## Finding the pressure that gives B2PN (P3m1) a set lattice parameter a

The aim is to find the pressure that gives B2PN (P3m1) a lattice parameter a of 2.674 Å, to within 0.002 Å. We run calculations with PBE+D3(BJ) in VASP 6.6.1 to find it. Only the following settings are possible for the runs: 0, 1.5, 3 and 6 GPa.

We start at 0 GPa. The result is 2.677 Å.
The value so far is too high. We know that pressure usually shortens the lattice parameters. So the next run used 3 GPa. It gave 2.660 Å.
The target falls between the runs at 0 GPa and 3 GPa. The next run is at 1.5 GPa, in between. It gives 2.668 Å.
The settings 0 GPa and 1.5 GPa are neighbours. The target of 2.674 Å lies between their results. Neither result is within the tolerance. The closest one is 0 GPa, with 2.677 Å. A straight line between the two results reaches the target at about 0.5 GPa.